Looking among films with (11-20) faces that contain lead for one with the wanted work function

The question here is which of 14 films with (11-20) faces that contain lead has a work function of 3.76 eV, within 0.05 eV. The work function is calculated with PBEsol in GPAW 26.7.0, one candidate at a time. From earlier calculations, the mean nearest-neighbour distance of each candidate is already known. Here they are:

| candidate | crystal structure | film | mean nearest-neighbour distance (Å) |
|---|---|---|---|
| Pb2TeSe(11-20) | R-3m | 6.6 Å | 3.01 |
| SiGe2Pb(11-20) | R3m | 10.4 Å | 2.49 |
| Sn2PbS3(11-20) | P-3m1 | 6.1 Å | 2.70 |
| GePb3C2(11-20) | P3m1 | 5.9 Å | 2.18 |
| Pb2TeS(11-20) | R-3m | 6.5 Å | 2.94 |
| GePb(11-20) | P3m1 | 7.8 Å | 2.78 |
| PtPb(11-20) | NiAs type | 4.3 Å | 2.75 |
| Ba3Sn7Pb8(11-20) | – | 8 Å, Pb at the surface | 3.19 |
| SiGePbC(11-20) | P3m1 | 5.7 Å | 2.07 |
| Sn2PbSe3(11-20) | P-3m1 | 6.4 Å | 2.88 |
| PbS(11-20) | NiAs type | 10.2 Å | 2.84 |
| SiPbC2(11-20) | P3m1 | 8.5 Å | 1.99 |
| CdPb(11-20) | WC type | 8.5 Å | 3.05 |
| Si2PbC3(11-20) | P3m1 | 4.9 Å | 1.85 |

Earlier results for films with (11-20) faces that contain lead show that those with a larger mean nearest-neighbour distance mostly have a smaller work function, so I used that to guide the choice. The first calculation, for Sn2PbSe3(11-20), gave 4.15 eV. Too high, so the search moved to a larger mean nearest-neighbour distance. The next candidate, Ba3Sn7Pb8(11-20) with 3.19 Å, gave 3.69 eV. A linear estimate from the last two results points to a mean nearest-neighbour distance of about 3.14 Å. I took CdPb(11-20), the nearest of those left with 3.05 Å, and got 3.76 eV. That matches the target of 3.76 eV within the tolerance, so this is the crystal I was looking for. It took three runs to find it.